I want to find which of the 10 crystals of the NiAs type reaches a maximum zone-centre phonon frequency without LO shift of 151.9 cm⁻¹, within 20.0 cm⁻¹. To answer this I calculate one candidate at a time with PET-OMat-S in UPET 0.3.1.

The mean atomic mass of each candidate is known in advance, as listed here.

<table>
<tr><th>candidate</th><th>mean atomic mass (u)</th></tr>
<tr><td>CrN</td><td>33.0</td></tr>
<tr><td>PdS</td><td>69.2</td></tr>
<tr><td>MoN</td><td>55.0</td></tr>
<tr><td>NiB</td><td>34.8</td></tr>
<tr><td>CoAg</td><td>83.4</td></tr>
<tr><td>AuPb</td><td>202.1</td></tr>
<tr><td>PbSe</td><td>143.1</td></tr>
<tr><td>WN</td><td>98.9</td></tr>
<tr><td>NiAs</td><td>66.8</td></tr>
<tr><td>CuS</td><td>47.8</td></tr>
</table>

Earlier results for crystals of the NiAs type show that those with a higher mean atomic mass mostly have a lower maximum zone-centre phonon frequency without LO shift. This relation guides the choice among the candidates.

I began with NiAs. Its maximum zone-centre phonon frequency without LO shift comes out as 271.8 cm⁻¹. The value lies above the target, which points to a higher mean atomic mass. The next candidate is CoAg, with 83.4 u, and it yields 214.7 cm⁻¹. A linear estimate from the last two results points to a mean atomic mass near 101.7 u. The closest remaining crystal is WN, at 98.9 u, which gives 546.5 cm⁻¹. Contrary to the rule, WN ends up further from the target. Mean atomic mass does not decide everything, and the search goes on. Since the result is above the target, I picked a crystal with a higher mean atomic mass: PbSe, at 143.1 u. It gives 144.4 cm⁻¹. The result meets the target value 151.9 cm⁻¹, so this is the crystal I was looking for.